# Screening crystals of space group P6_3/mmc for a target elastic constant C12

The search covers 13 crystals of space group P6_3/mmc and stops at one whose elastic constant C12 is 27.02 GPa, within 4.00 GPa. Calculations use PBEsol in the unnamed code, one candidate per run. Earlier calculations provide the mean nearest-neighbour distance for the candidates as follows.

```
candidate,mean nearest-neighbour distance (Å)
Ti3AlN2,2.1855
Zr2TiN,2.4514
Ge,2.4534
RbBiTe2,3.2610
SrCuN,2.3483
La,3.6163
Ti2RuC,2.2368
Rb3Mo2Cl9,2.6187
Ti3InN2,2.2127
Mg3ZnAg2,2.6818
Ti2InB,2.3968
Ti3GaN2,2.1761
Nb2SnC,2.3796
```

Among crystals of space group P6_3/mmc, a larger mean nearest-neighbour distance mostly goes with a lower elastic constant C12, according to earlier results. This guides the choice of candidates.

First calculated is Ti3InN2. Its elastic constant C12 comes out as 81.77 GPa.

Since the value is above the target, a crystal with a larger mean nearest-neighbour distance is chosen next. This is Mg3ZnAg2, at 2.6818 Å, and it gives 29.55 GPa.

With this value inside the tolerance, the crystal is the one sought, and the workflow finishes after two runs.